Our goal is a mean nearest-neighbour distance of 2.0474 Å for LiTiO2 (R-3m), within 0.0007 Å, and the setting we can change is the strain along [1-100] under uniaxial stress. We find it by running PBEsol calculations in VASP. Only the following settings are open to us for calculations: -1.6, -0.8, 0, +0.8 and +1.6 %. Any answer must come from one of these.

Our first calculation is at +1.6 %, and the result is 2.0552 Å. Let us use what we know from physics. The current value is too high, and stretching a crystal usually moves its atoms apart. That points us toward +0.8 %, and the calculation gives 2.0551 Å.

The last step went the right way but not far enough, so the next run is at 0 %, further on. It gives 2.0550 Å. The value moved toward the target without reaching it. The next run goes further, to -0.8 %, and gives 2.0476 Å. This is within the tolerance, so we stop. In total the search needed four runs.